The question here is at which strain along [100] under uniaxial stress the density of states near the Fermi level of BaSrIrO4 (I4mm) reaches 0.37 states/eV per atom, within 0.02 states/eV per atom. We answer it with PBE calculations in Quantum ESPRESSO 7.5. The available settings are limited to -4.5, -3, -1.5 and 0 %.

Our first try is at -4.5 %, which gives 0.32 states/eV per atom. The value from the first run, made at one end of the range of settings, is too low. The remaining candidates all lie on one side of it. Taking -3 % next, we get 0.41 states/eV per atom. Neither -4.5 % nor -3 %, which are neighbours among the settings, gives a result within the tolerance, although the target of 0.37 states/eV per atom lies between their results. The closest is -3 %, with 0.41 states/eV per atom. A straight line between the two points reaches the target at about -3.7 %.